There are 12 crystals that contain lead to choose from, and the target is a minimum direct gap of 0.667 eV, within 0.100 eV. Each candidate gets its own r2SCAN+rVV10 calculation in VASP 6.6.1. Previous calculations supply the formation energy for all of the candidates, collected here.

| candidate | formation energy (eV/atom) |
|---|---|
| PbO (Pbcm) | -1.3020 |
| SnPbF4 (P4/nmm) | -2.5454 |
| ZnPbSe2 (P-6m2) | -0.4793 |
| Pb4TeSe3 (P4mm) | -0.6243 |
| ScPbSbBr2 (P-6m2) | -0.5785 |
| Pb8Se7S (Pmmm) | -0.6977 |
| Sn3PbO4 (Cm) | -1.2956 |
| PbAs2O6 (P-31m) | -1.4982 |
| PbO (zinc blende) | -0.9971 |
| HgPbSe2 (P-4m2) | -0.2568 |
| BePbS2 (P-6m2) | -0.6613 |
| SnPbSeS (Amm2) | -0.5578 |

Among crystals that contain lead, a higher formation energy has mostly gone together with a smaller minimum direct gap in earlier results, and that pattern guides the search.

The search starts with Pb8Se7S, which gives 0.531 eV. To bring the value up, a crystal with a lower formation energy is chosen: PbO (zinc blende), at -0.9971 eV/atom. It gives 0.719 eV. This is the crystal the search was looking for, found after two runs.